Finding the biaxial strain in the (100) plane that gives Rb6Br5Cl (C2/m) the minimum direct gap I want

The aim is to locate the biaxial strain in the (100) plane for which the minimum direct gap of Rb6Br5Cl (C2/m) comes to 5.000 eV within 0.007 eV, using r2SCAN+D4 in VASP 6.6.1. Before these calculations, all structures had been relaxed with r2SCAN. We can run the calculation at -1, -0.5, 0 and +1 % and at no other setting.

The first run, at 0 %, gives 4.939 eV.

The result lies below the target, and a second run at +1 % is needed to see which way the value moves. It comes out at 4.861 eV.

Drawing a straight line through the two most recent points puts the target near -0.78 %, so the next run is at -1 %, the closest setting available, and it yields 4.998 eV.

That is within the tolerance of the target, so the search stops here.